I search for the biaxial strain in the (0001) plane that brings the minimum direct gap of BN (P-6m2) to 4.35 eV ± 0.02 eV, calculating with rev-vdW-DF2 in Quantum ESPRESSO 7.5. Available settings: 0, +1.5, +3 and +4.5 %. Calculations at other settings are not possible.

Starting at 0 %, I get 4.40 eV. My first run used the setting at one end of the range, and its result came out too high. That leaves only settings on one side, so I ran +3 % next, which gives 4.16 eV. The results at 0 % and +3 % bracket the target. I try +1.5 % in between and get 4.28 eV. The search ends without a match. Results for 0 % and +1.5 %, adjacent settings, fall on either side of 4.35 eV, and both are outside the tolerance. 0 % comes closest at 4.40 eV. Interpolating linearly between them, I estimate the target setting at about +0.6 %.

Table of runs, in order of execution:

```
strain (%)  minimum direct gap (eV)
0                              4.40
3                              4.16
1.5                            4.28
```